### Crystals of space group P-3m1: a search on volume per atom

Question: which of 9 crystals of space group P-3m1 has a volume per atom of 25.6 Å³, within 0.5 Å³? We calculate the volume per atom one candidate at a time, using revPBE in VASP. For all candidates, the mean atomic mass is known in advance:

```
candidate,mean atomic mass (u)
Y2O3,45.2
SiGe,50.4
Sr3MgNb2O9,41.1
Cd2PbSe2S,103.7
Hg2PbSe2S,133.1
Zn2PbSe2S,88.0
Ba3MgNb2O9,51.1
MgNb2Pb3O9,65.0
Mg2PbSe2S,74.3
```

For crystals of space group P-3m1, earlier results link mean atomic mass and volume per atom. A higher mean atomic mass usually means a larger volume per atom. The choice follows that link.

We start with Sr3MgNb2O9. The result is 13.4 Å³.

Below target. The next choice is Cd2PbSe2S, with a higher mean atomic mass of 103.7 u. Its result is 25.3 Å³.

This is the crystal the search was after. It took two runs to find it.